The aim is the biaxial strain in its plane at which the mean nearest-neighbour distance of InS (single layer) comes to 2.521 Å, within 0.001 Å. The runs use rSCAN in VASP 6.6.1. Calculations are available only at -1, -0.5, 0, +0.5 and +1 %.

The first run, at 0 %, gives 2.525 Å. So far the result is too high. Because stretching a crystal usually moves its atoms apart, the search moves to -1 %. The result there is 2.518 Å.

By a linear estimate the target lies at about -0.57 %. The run at -0.5 %, the nearest setting, gives 2.521 Å. That result meets the target of 2.521 Å within the tolerance. The search stops after three runs.

The complete list of runs, in the sequence they were carried out, is given here.

```
strain (%),mean nearest-neighbour distance (Å)
0,2.525
-1,2.518
-0.5,2.521
```